We seek, among 13 crystals of space group R-3m, one whose Debye temperature is 151 K within 10 K, calculating the Debye temperature of one candidate at a time with CHGNet 0.3.0 in the chgnet package. The mean atomic mass of each candidate is already known:

```json
[
  {"candidate": "CoCu3Pd4O8", "mean atomic mass (u)": 50},
  {"candidate": "CdNiO2", "mean atomic mass (u)": 51},
  {"candidate": "HfGeO4", "mean atomic mass (u)": 53},
  {"candidate": "TiCuO2", "mean atomic mass (u)": 36},
  {"candidate": "GaP", "mean atomic mass (u)": 50},
  {"candidate": "Y2C", "mean atomic mass (u)": 63},
  {"candidate": "TiTaO4", "mean atomic mass (u)": 49},
  {"candidate": "Ni3Cu2SbO8", "mean atomic mass (u)": 39},
  {"candidate": "Pt", "mean atomic mass (u)": 195},
  {"candidate": "Li4Co3RuO8", "mean atomic mass (u)": 27},
  {"candidate": "Co3CuPd4O8", "mean atomic mass (u)": 50},
  {"candidate": "Mn3Co2O5", "mean atomic mass (u)": 36},
  {"candidate": "NiCu5O8", "mean atomic mass (u)": 36}
]
```

The choice is guided by earlier results for crystals of space group R-3m, in which those with a higher mean atomic mass mostly have a lower Debye temperature. First candidate: Y2C, with a Debye temperature of 178 K. Too high. Next candidate, higher in mean atomic mass: Pt (195 u), with 148 K. This meets the target of 151 K, so the search ends with this crystal.